For Mg3Zn2O5 (R-3m), the share of Zn replaced by Cd was sought at which the band gap equals 2.077 eV, within 0.050 eV. The answer was obtained from PBE calculations in GPAW. Only 0, 25, 50, 75 and 100 % are available as settings for these runs.

A value of 2.705 eV was obtained from the first run, at 0 %. Since the first run already used an extreme setting and its value came out too high, the search could only continue in one direction. The next run was made at 50 %, which gave 2.047 eV. This agrees with the target of 2.077 eV within the tolerance. In total, two runs were made. By interpolation between the runs, exactly 2.077 eV would be reached at about 47.7 %.